Calculations with PBEsol in VASP are used to find the strain along [0001] under uniaxial stress at which SiO2 (P3_121) has a minimum optical phonon frequency of 115.6 cm⁻¹, within 0.5 cm⁻¹. Calculations can be performed at -2, -1, 0, +1 and +2 % only.

The first run, at +1 %, gives 117.8 cm⁻¹. The result lies above the target. To find the direction, a second run at 0 % is needed, and it gives 121.6 cm⁻¹. Drawing a straight line through the last two results puts the target near +1.6 %. The next run uses +2 % and gives 115.6 cm⁻¹. The result matches the target 115.6 cm⁻¹ within the tolerance, so no further runs are needed.